## Adjusting pressure to set the lattice parameter a of Zn2PI (R3m)

The aim was a lattice parameter a of 4.0192 Å for Zn2PI (R3m), with a tolerance of 0.0020 Å, reached by varying the pressure. All runs were done in UPET 0.3.1 at the PET-MAD-S 1.6+D3(BJ) level. Runs were available for 0, 0.5, 1 and 1.5 GPa, and only for these.

The run at 1.5 GPa came first and yielded 3.9969 Å.

1 GPa was run next and gave 4.0075 Å. It lay on the side indicated by physics, since pressure usually shortens the lattice parameters and the value so far had been too low.

A straight line through the last two runs reached the target at about 0.45 GPa. The nearest available setting was 0.5 GPa, which gave 4.0186 Å.

Since this met the target within the tolerance, the search was complete after three runs.